At which share of Zr replaced by Sc does the longitudinal speed of sound of ZrN (rock salt) reach 9.489 km/s, within 0.090 km/s? We answer this with PBEsol calculations in VASP. No setting other than 0, 25, 50, 75 and 100 % can be sampled.

Starting from 100 %, the calculation gives 9.953 km/s. The opening run at the edge of the range produced a value that is too high. With one side excluded, the search continues at 75 %, which yields 9.504 km/s. The result is close enough to the target of 9.489 km/s, so no further runs are needed.